The search covers 10 crystals that contain beryllium and seeks a formation energy of −1.0607 eV/atom, within 0.0300 eV/atom. The formation energy of each candidate is calculated separately with r2SCAN in VASP 6.6.1. For all candidates, the mean atomic mass is already available, as listed below.

```
candidate,mean atomic mass (u)
NaBeAs (P6_3/mmc),35.6
Be7HgTe8 (Pm),80.3
NaBeSb (P6_3/mmc),51.3
Be4CdS5 (R3m),30.9
CaBe6CdS8 (P-42m),28.9
MgBe3Te4 (P-43m),70.2
BeS (wurtzite),20.5
Be2GeSnP4 (I-4),41.7
BeCdPb2As4 (I-42m),104.4
BeNi (CsCl type),33.9
```

Within crystals that contain beryllium, earlier results link a higher mean atomic mass to a higher formation energy in most cases. The candidates are chosen accordingly.

1. The search starts with Be2GeSnP4, whose formation energy comes out as −0.3040 eV/atom.
2. The result lies above the target. The search therefore moves to BeS, whose mean atomic mass is lower at 20.5 u, and obtains −1.2195 eV/atom.
3. A linear estimate from the last two results puts the target near a mean atomic mass of 24.2 u. The nearest remaining candidate is CaBe6CdS8 (28.9 u), which yields −1.1072 eV/atom.
4. Because the result is too low, Be4CdS5 is calculated next. Its mean atomic mass of 30.9 u is higher, and it yields −1.0401 eV/atom.

This is the crystal that was looked for, and the search ends.